At which shear strain between [0001] and [1-100] does the minimum direct gap of BN (P6_3/mmc) reach 5.172 eV, within 0.001 eV? Calculations with r2SCAN+rVV10 in VASP are used to find it. No settings other than 0, +1.5, +3 and +4.5 % can be run.

The first run, at +3 %, gives 5.160 eV. This is under the target. A second point is needed to see which way to move, so the next run is at 0 %: 5.175 eV. The target is bracketed by 0 % and +3 %. Running at +1.5 %, in between, gives 5.172 eV. That meets the target of 5.172 eV. Search complete.